Which strain along [0001] under uniaxial stress gives GaInAsP (R3m) a mean nearest-neighbour distance of 2.4695 Å, to within 0.0008 Å? GFN1-xTB runs in tblite 0.8.0 settle this. The accessible settings are limited to -0.75, 0, +0.75 and +1.5 %.

The first run, at 0 %, gives 2.4749 Å. -0.75 % is chosen next, because the value is too high and stretching a crystal usually moves its atoms apart. It gives 2.4692 Å. This lies within the tolerance of the target, so no further run is needed. Total: two runs.